For W2Te3Se (single layer), I searched for the strain along the line at right angles to a shortest lattice vector under uniaxial stress that sets its mean nearest-neighbour distance to 2.6284 Å, within 0.0010 Å, using Stillinger-Weber in LAMMPS 22 Jul 2025. I could only run the calculations at 0, +0.75, +1.5 and +3 %, so the answer has to come from those settings.

I started at +3 % and got 2.6489 Å. So far the value was too high. It is well established that stretching a crystal usually moves its atoms apart, so the next setting to try was +0.75 %, and it gave 2.6340 Å. By a straight line through the last two points, the target should lie around −0.10 %. At 0 %, the nearest setting, the result is 2.6288 Å. This falls within the tolerance, and I stopped there.